## Searching crystals that contain cadmium for a chosen formation energy

The question was which of 14 crystals that contain cadmium reaches a formation energy of -2.17 eV/atom within 0.05 eV/atom, and we answered it by calculating one candidate at a time with PBE+D3(BJ) in ABINIT 10.8.3. The candidates and their known mean atomic mass are as follows.

```
candidate,structure,mean atomic mass (u)
CdHg3Cl8,P-42m,83.15
CdHg3I8,P-42m,144.12
CdSnS2,R3m,73.81
Mg2CdHgI8,Pm,114.73
MgCdCl4,C2/m,46.42
MgCdBr2Cl2,Cm,61.24
MgCdI4,P2_1/m,107.39
ZnCdCl4,C2/m,53.27
CdPbI4,P3m1,137.87
Cd2PI,P3m1,95.67
CdHg3Br8,P-42m,112.78
CdPbSeS,P-6m2,107.66
CdSnO2,P4mm,65.78
CdF2,rutile,50.14
```

For crystals that contain cadmium, earlier results show a higher formation energy mostly where the mean atomic mass is higher, so this trend guides the search.

We started with CdSnO2, which gives -0.99 eV/atom. The result exceeds the target, so the next choice was CdF2, with its lower mean atomic mass of 50.14 u. It gives -2.16 eV/atom. That is close enough to the target, -2.17 eV/atom, and the search ends with this crystal after two runs.